The target was a minimum direct gap of 0.84 eV for Mg3AsP (Pmm2), within 0.01 eV, reached by varying the biaxial strain in the (001) plane. The calculations used LDA in Quantum ESPRESSO. The crystal structures had been relaxed with PBEsol before these calculations. Runs were possible only at 0, +1, +2 and +3 %.

A first calculation at 0 % returned 1.09 eV.
Since the opening run sat at the edge of the available settings and came out too high, only one direction was left to search. +2 % followed and returned 0.93 eV.
A linear estimate from the last two runs put the target near +3.1 %. The run at +3 %, the closest setting available, gave 0.84 eV.
That met the target of 0.84 eV within the tolerance, which closed the search.